We want to find the shear strain between [001] and [110] at which PdPt (I4_1/amd) has a mean nearest-neighbour distance of 2.760 Å, to within 0.002 Å. The calculations use revPBE in SIESTA. Keep in mind that the runs are limited to 0, +1.2, +2.4 and +3.6 %.

We start at 0 % and get 2.798 Å.

We started at the edge of the range and landed too high. From here the search can only go one way, so we try +1.2 %. This gives 2.786 Å.

Drawing a straight line through the last two results, we expect the target at about +3.8 %. At +3.6 %, the nearest setting we can use, the result is 2.761 Å.

That is within the tolerance, so the search ends here after three runs.